For ScAu (CsCl type) we set out to find the share of Au replaced by Cu at which its density reaches 7.4 g/cm³, within 0.3 g/cm³, by calculation with r2SCAN in VASP. Our runs are restricted to 0, 25, 50, 75 and 100 %, which means any answer must come from among these points.

At 50 %, the first calculation returned 7.9 g/cm³. The result lay too high. To learn which way to move, we ran a second calculation at 0 %, giving 10.3 g/cm³.

The direction turned out to be wrong, so the following run went the other way, to 100 %, where we found 5.3 g/cm³. Since the results at 50 % and 100 % bracket the target, the next run was placed at 75 %, in between, and gave 6.6 g/cm³. The settings 50 % and 75 % are neighbours, and the target of 7.4 g/cm³ lies between their results, yet both miss it by more than the tolerance allows. The closest result came from 50 %, at 7.9 g/cm³, and a linear interpolation suggests the target would be reached at about 60 %.

For reference, every run mentioned above is collected in the following table in the order it was carried out.

| share replaced (%) | density (g/cm³) |
|---|---|
| 50 | 7.9 |
| 0 | 10.3 |
| 100 | 5.3 |
| 75 | 6.6 |